### Candidates from crystals of space group Cmcm with a prescribed density of states near the Fermi level

This section describes a search among 9 crystals of space group Cmcm for a density of states near the Fermi level of 0.259 states/eV per atom (tolerance 0.010 states/eV per atom). Candidates were calculated sequentially with optB88-vdW in VASP 6.6.1. The crystal structures had previously been relaxed with r2SCAN.

The table below lists the candidates together with their mean atomic mass, which is known in advance.

| candidate | mean atomic mass (u) |
|---|---|
| InAg2 | 110 |
| Ag2Sn | 111 |
| YbSi | 101 |
| MnCu2Sn | 75 |
| BaSi | 83 |
| Ag2Au | 138 |
| LaSi | 83 |
| LuSi | 102 |
| AlAg2 | 81 |

For crystals of space group Cmcm, earlier calculations indicate that the density of states near the Fermi level is mostly lower where the mean atomic mass is higher. This relation informed the order in which candidates were examined. For BaSi, taken first, the result is 0.319 states/eV per atom. As the result exceeds the target, we turned to YbSi, whose mean atomic mass is higher (101 u). The calculated value is 0.399 states/eV per atom. The result for YbSi moved away from the target, contrary to the rule of thumb, so the mean atomic mass is evidently not the only factor. Being above the target, this result points to a higher mean atomic mass. InAg2, with 110 u, was therefore calculated next and gives 0.276 states/eV per atom. A straight line through the last two results puts the target at a mean atomic mass of about 111 u. Of the remaining candidates, Ag2Sn comes closest (111 u), and it gives 0.261 states/eV per atom. This is the crystal sought, identified after four runs.